Which of the 10 crystals that contain tin reaches a volume per atom of 11.020 Å³, within 0.500 Å³? To answer this, PBE+SOC calculations in VASP are run for one candidate at a time.

Known in advance, the mean atomic mass of the candidates is shown below.

```json
[
  {"candidate": "SnSe", "structure": "rock salt", "mean atomic mass (u)": 98.84},
  {"candidate": "SiGe4Sn3", "structure": "P3m1", "mean atomic mass (u)": 84.34},
  {"candidate": "LaSn3", "structure": "Cu3Au type", "mean atomic mass (u)": 123.76},
  {"candidate": "SnO2", "structure": "fluorite", "mean atomic mass (u)": 50.24},
  {"candidate": "Si3Sn", "structure": "P3m1", "mean atomic mass (u)": 50.74},
  {"candidate": "SnPbSeS", "structure": "R3m", "mean atomic mass (u)": 109.24},
  {"candidate": "BaSnO3", "structure": "cubic perovskite", "mean atomic mass (u)": 60.81},
  {"candidate": "SnC", "structure": "zinc blende", "mean atomic mass (u)": 65.36},
  {"candidate": "SnTe", "structure": "rock salt", "mean atomic mass (u)": 123.16},
  {"candidate": "Si2GeSn", "structure": "P3m1", "mean atomic mass (u)": 61.88}
]
```

In earlier results for crystals that contain tin, the volume per atom is mostly larger where the mean atomic mass is higher. This is used to choose the next candidate.

A first calculation, for Si3Sn, yields a volume per atom of 24.023 Å³.

Since the result is above the target, the next candidate has a lower mean atomic mass. The choice is SnO2 (50.24 u), which gives 11.268 Å³.

Thus the crystal being looked for is found after two runs.